Searching for a wanted Young's modulus across crystals of space group Pmm2 that contain phosphorus

Our goal is a crystal with a Young's modulus of 72.1 GPa, within 1.0 GPa, chosen from 8 crystals of space group Pmm2 that contain phosphorus. The calculations use PBEsol in VASP, and we run them for one candidate at a time.

The following table gives one value per candidate: its formation energy, as found in earlier calculations.

```
candidate,formation energy (eV/atom)
AlIn5As5P,-0.2295
AlGaBiP,-0.0918
Ta2WMoP4,-0.7980
Al6Sb3As2P,-0.2580
In3BAs2P2,-0.0020
AlGaSbP,-0.2289
Ga4SbAsP2,-0.2645
GaInAsP,-0.2517
```

When we choose among the candidates, a pattern from earlier results helps. In crystals of space group Pmm2 that contain phosphorus, those with a higher formation energy mostly have a lower Young's modulus. Our first choice is AlGaSbP, and the calculation gives 93.8 GPa. Since the value exceeds the target, the next candidate should have a higher formation energy. The calculation for AlGaBiP, whose formation energy is -0.0918 eV/atom, gives 75.8 GPa. The last two results define a straight line, and that line meets the target at a formation energy of about -0.0636 eV/atom. Of the remaining candidates, In3BAs2P2, with -0.0020 eV/atom, is the best match. It gives 72.1 GPa. We can stop here: this crystal meets the target of 72.1 GPa.